## Which of the crystals of space group Fm-3m has the required minimum direct gap?

We are given 11 crystals of space group Fm-3m and wish to find one whose minimum direct gap lies within 0.10 eV of 2.46 eV. The minimum direct gap is computed for a single candidate at a time, with r2SCAN in the unnamed plane-wave code. The table below gives the shortest interatomic distance of each candidate, taken from earlier calculations.

| candidate | shortest distance (Å) |
|---|---|
| Mg2Sn | 2.928 |
| Cs2AgBiF6 | 2.257 |
| Rb2KAsF6 | 2.048 |
| Mg2Si | 2.744 |
| Mg2OsH6 | 1.683 |
| Ca2Si | 3.100 |
| Cs3Bi | 4.056 |
| Ba2TaBiO6 | 1.986 |
| Cs2AgBiBr6 | 2.814 |
| K2PtH6 | 1.640 |
| Rb3AsF6 | 2.047 |

Among crystals of space group Fm-3m, a larger shortest interatomic distance has mostly gone with a smaller minimum direct gap in earlier results, and this guides which candidate to try.

Take Cs3Bi first. Its calculated minimum direct gap is 1.19 eV. The target has not been reached, and so the next choice is Ca2Si, with a smaller shortest interatomic distance (3.100 Å). This gives 0.79 eV. The value for Ca2Si lies further from the target than before. The shortest interatomic distance is evidently not all that counts, and we proceed. Since the value is too low, we choose Cs2AgBiF6, with a smaller shortest interatomic distance of 2.257 Å, and obtain 3.96 eV. From a linear estimate, a shortest interatomic distance of about 2.656 Å should hit the target. Of the remaining crystals, Mg2Si is closest at 2.744 Å, and its result is 2.49 eV. With this result we have found the crystal sought, and the search ends.